# Finding the biaxial strain in the (010) plane at which BaTiO3 (Amm2) reaches a given density

The task is to find the biaxial strain in the (010) plane for which the density of BaTiO3 (Amm2) equals 6.009 g/cm³, allowing 0.020 g/cm³. Runs are done with MACE-MPA-0 in MACE 0.3.16. The available settings are -4.5, -3, -1.5 and 0 %. No runs are possible between or beyond them.

Run 1, at 0 %, gives 5.742 g/cm³. The result is too low, and stretching a crystal usually lowers its density. Moved to -1.5 % accordingly, which gives 5.876 g/cm³. A straight line through the last two runs reaches the target at about -3.0 %. Nearest available setting is -3 %, which gives 6.009 g/cm³. That meets the target of 6.009 g/cm³ within tolerance. No further runs needed.